Among 9 crystals of space group P3m1, a crystal is sought whose minimum direct gap equals 1.270 eV to within 0.060 eV. Candidates are calculated one after the other with G0W0@LDA in ABINIT. The calculations were performed on structures relaxed beforehand with LDA.

Prior to the search, the mean atomic mass of each candidate is known. These values are given below.

| candidate | mean atomic mass (u) |
|---|---|
| Zn2CdTe3 | 104.33 |
| Al2InAs3 | 65.59 |
| Zn2CdSe3 | 80.01 |
| Cd3Te2Se | 111.90 |
| Al2AsP | 39.96 |
| Al3AsP2 | 36.30 |
| Zn2TeSe | 84.33 |
| Al2InP3 | 43.62 |
| AlGa2P3 | 43.23 |

Within crystals of space group P3m1, earlier results show a smaller minimum direct gap mostly accompanying a higher mean atomic mass, which guides the selection.

1. A first calculation for Zn2CdSe3 yields 1.544 eV.
2. This is too high, so a crystal with a higher mean atomic mass is taken next: Zn2TeSe, whose mean atomic mass is 84.33 u. It gives 1.303 eV.

The result matches the target of 1.270 eV, so this is the crystal that was looked for.